**Search among crystals that contain magnesium for a set formation energy**

Search among 11 crystals that contain magnesium for a formation energy of −0.6483 eV/atom, tolerance 0.1000 eV/atom. Method: PBEsol in VASP 6.6.1, one candidate per run.

Mean nearest-neighbour distance for each candidate, known from earlier calculations:

| candidate | mean nearest-neighbour distance (Å) |
|---|---|
| MgNbAl2O6 (R32) | 1.8995 |
| MgGePN (P3m1) | 2.0167 |
| MgAg2SnS4 (Ama2) | 2.4363 |
| MgHg (R-3m) | 2.9459 |
| MgInP2C2 (Pmm2) | 1.9556 |
| MgZn4O5 (I-4) | 1.9704 |
| MgCoHg2O4 (Cm) | 2.0154 |
| MgZn2BeTe4 (P3m1) | 2.5783 |
| MgHf2O5 (Cmcm) | 2.0084 |
| Na2MgSiO4 (C222_1) | 1.8458 |
| MgCu2SiSe2S2 (Fmm2) | 2.2582 |

Guide for the choice: among crystals that contain magnesium, a larger mean nearest-neighbour distance has mostly come with a higher formation energy in earlier results.

Start: MgZn4O5, with a formation energy of −1.7279 eV/atom. Too low. We choose MgCu2SiSe2S2, with a larger mean nearest-neighbour distance of 2.2582 Å. It gives −0.6290 eV/atom. MgCu2SiSe2S2 meets the target with −0.6290 eV/atom. The search took two runs.